# Tuning the volume per atom of SnSiO4 (Pmn2_1) by biaxial strain in the (100) plane

Looking for the biaxial strain in the (100) plane that gives SnSiO4 (Pmn2_1) a volume per atom of 9.981 Å³ (within 0.010 Å³). Using PET-MAD-S 1.6 in UPET. We can compute at -0.75, 0, +0.75 and +1.5 % and at no other settings.

Started at 0 %. Result: 9.877 Å³.

So far the value is too low. We know that stretching a crystal usually gives it more volume. That points to +1.5 %, which gives 10.081 Å³.

A line through the last two points hits the target near +0.76 %. Closest option is +0.75 %. Got 9.978 Å³.

This meets the target of 9.981 Å³. Done after three runs.